Runs with SevenNet-l3i5 in SevenNet were carried out on HfRh3 (Cu3Au type) to find the biaxial strain in the (001) plane that gives a density of 13.20 g/cm³, within 0.02 g/cm³. Runs are possible at -3.6, -2.4, -1.2 and 0 % and at no other settings.

A first run was made at -3.6 %, giving 13.47 g/cm³. Because stretching a crystal usually lowers its density, a value that is too high indicates on which side the next setting should lie. The run is therefore made with -2.4 %. It gives 13.34 g/cm³. According to a straight line through the last two points, the target lies at about -1.1 %. A run at the nearest setting, -1.2 %, yielded 13.21 g/cm³. The tolerance is met, so the search is ended here.